To locate the biaxial strain in the (111) plane giving a minimum direct gap of 8.043 eV (within 0.006 eV) for CaF2 (fluorite), a series of PBE calculations was run in FLEUR. Structural relaxation had been carried out beforehand with LDA, and those structures were used without change. The grid of settings comprised -1, -0.5, 0, +0.5 and +1 % only.

The search began at +1 %, where the value was 7.946 eV.

A value that was too low came from the first run, which used an extreme setting. The remaining settings all lay on one side, so 0 % was taken next, with a result of 8.021 eV.

A linear estimate from the last two runs placed the target near −0.29 %, so the next run was made at −0.5 %, the closest available setting. It gave 8.046 eV.

With this result inside the tolerance, the search ended.